Goal for Si (P6_3/mmc): find the pressure at which its minimum direct gap reaches 1.327 eV, within 0.010 eV. We calculate this with rSCAN in Quantum ESPRESSO. Before these calculations, all structures had been relaxed with PBEsol. The available settings are limited to 0, 2, 4 and 8 GPa, and the answer must be sought among these.

Starting point 0 GPa, result 1.203 eV.

First run was at the edge of the available settings, and the value fell short. That leaves only settings on one side to try. Running 4 GPa next: 1.323 eV.

Close enough to 1.327 eV, so we're done.